# Search for the thickness of a hydrogen-capped film with (110) faces that gives SiC (zinc blende) a target band gap

At which thickness of a hydrogen-capped film with (110) faces does SiC (zinc blende) have a band gap of 2.102 eV? A deviation of up to 0.050 eV is accepted. The search uses PBE calculations run in GPAW with local orbitals. Runs are possible only at the following settings: 4.7, 7.8, 10.9 and 14 Å.

The search starts at 14 Å. The result is 1.709 eV. Run 1 used the outermost setting. The value was below the target. Settings past this end do not exist. The search therefore continues inward with 10.9 Å. This run gives 1.851 eV. Moving on in the same direction, the next run is at 7.8 Å. The result is 2.124 eV. The target of 2.102 eV is met within the tolerance. The search stops here.